# Search over biaxial strain in the (001) plane for a specified strain normal to the plane of Hf3W4Si5 (Cm)

For Hf3W4Si5 (Cm), the biaxial strain in the (001) plane is sought at which the strain normal to the plane equals 0.66 % to within 0.10 %. The strain normal to the plane is calculated with PBE using Quantum ESPRESSO. The accessible settings are limited to -1.5, -0.75, +0.75 and +1.5 %, and the answer is therefore confined to these values.

Starting at -1.5 %, the calculation yielded 1.20 %. The present result is too high, and because a crystal that is stretched in a plane usually gets thinner across it, the appropriate side of the range is clear. The next run, at -0.75 %, returned 0.59 %. The result agrees with the target of 0.66 % within the tolerance, so no further runs are needed. The search took two runs.